There are 9 crystals of three elements to choose from. The aim is a Debye temperature of 618.39 K, within 10.00 K. Candidates are calculated one after the other with SevenNet-l3i5 in SevenNet.

For each candidate, earlier calculations provide the mean nearest-neighbour distance. The table collects these values.

```json
[
  {"candidate": "CaZrO3", "structure": "Imma", "mean nearest-neighbour distance (Å)": 2.1620},
  {"candidate": "Gd2SeS", "structure": "R-3m", "mean nearest-neighbour distance (Å)": 2.8266},
  {"candidate": "Ta2ZnO6", "structure": "P4_2/mnm", "mean nearest-neighbour distance (Å)": 2.0092},
  {"candidate": "Cr6FeNi", "structure": "Pm-3", "mean nearest-neighbour distance (Å)": 2.2874},
  {"candidate": "Nb4VN5", "structure": "I4/m", "mean nearest-neighbour distance (Å)": 2.1230},
  {"candidate": "Si6GeSn5", "structure": "P31m", "mean nearest-neighbour distance (Å)": 2.5562},
  {"candidate": "RbPbI3", "structure": "cubic perovskite", "mean nearest-neighbour distance (Å)": 3.4425},
  {"candidate": "CoCu3Ag", "structure": "Imm2", "mean nearest-neighbour distance (Å)": 2.5130},
  {"candidate": "TiCrN2", "structure": "P4/mmm", "mean nearest-neighbour distance (Å)": 2.0897}
]
```

Among crystals of three elements, a larger mean nearest-neighbour distance mostly goes with a lower Debye temperature. Earlier results show this. We use it to choose the next candidate.

RbPbI3 is the first candidate. It gives a Debye temperature of 109.58 K. The value is too low. We therefore choose a crystal with a smaller mean nearest-neighbour distance. That crystal is TiCrN2, with 2.0897 Å. It gives 619.58 K. This crystal meets the target within the tolerance. No further candidates are needed.